This search looks for the biaxial strain in the (001) plane at which AlIn6Sb3As4 (Imm2) has a volume per atom of 29.19 Å³, within 0.03 Å³. Each run uses LDA in VASP 6.6.1. Runs are available only at -1, -0.5, 0, +0.5 and +1 %.

The search starts at 0 %. The result is 29.32 Å³.

So far the result is too high. Because stretching a crystal usually gives it more volume, the search moved to -1 %. That run gave 29.06 Å³.

The last two runs, joined by a straight line, point to about -0.50 %. The next run is at -0.5 %, the nearest setting. It gives 29.19 Å³.

The search finished after three runs. The last result is within the tolerance.

All runs are listed below in the order they were made.

| strain (%) | volume per atom (Å³) |
|---|---|
| 0 | 29.32 |
| -1 | 29.06 |
| -0.5 | 29.19 |